Al7Cu2Ru5 (P4/mmm): setting the volume per atom by adjusting the biaxial strain in the (001) plane

You wanted to know what biaxial strain in the (001) plane brings the volume per atom of Al7Cu2Ru5 (P4/mmm) to 13.50 Å³, give or take 0.02 Å³. I ran PBEsol calculations in VASP 6.6.1 to find out. I should mention that I'm limited to 0, +0.8, +1.6 and +2.4 %, and runs at any other setting aren't possible.

I started at 0 %, which gave 13.11 Å³. Because stretching a crystal usually gives it more volume, a value that is too low tells you which side of the range to search. I therefore went to +0.8 % and got 13.23 Å³. A linear estimate from the last two points puts the target at roughly +2.60 %, so the next run was at +2.4 %, the closest available setting, giving 13.50 Å³. That falls within the tolerance, so no further runs were needed.